### Picking a crystal by band gap from among crystals of space group P-4m2 that contain tin

Which of these 12 crystals of space group P-4m2 that contain tin has a band gap of 0.218 eV? We accept anything within 0.040 eV and check candidates one by one with vdW-DF-cx calculations in SIESTA.

Here is the volume per atom for each candidate, known from earlier calculations:

```
candidate  volume per atom (Å³)
NbGe2Sn                  27.755
SiGe2Sn                  25.575
VGe2Sn                   26.184
HfSnC2                   16.243
Ge2SnPb                  31.184
HfSn3O8                  11.622
SiSnC2                   13.226
ZrSnO4                   11.595
GeSnPb2                  35.937
Si7Sn                    22.212
Si2GeSn                  24.766
Si3Sn                    23.906
```

We can use a trend from earlier results: among crystals of space group P-4m2 that contain tin, when the volume per atom goes up, the band gap mostly goes down. So when the band gap should be smaller, we pick a candidate whose volume per atom is larger.

1. Starting with VGe2Sn, the band gap is 0.000 eV.
2. This is below the target. The next crystal is Si7Sn, whose volume per atom of 22.212 Å³ is smaller. It gives 0.278 eV.
3. Linearly, the last two results point to a volume per atom near 23.069 Å³. The closest candidate still open is Si3Sn at 23.906 Å³, which gives 0.192 eV.

This result is close enough to 0.218 eV, which makes it the crystal we were after.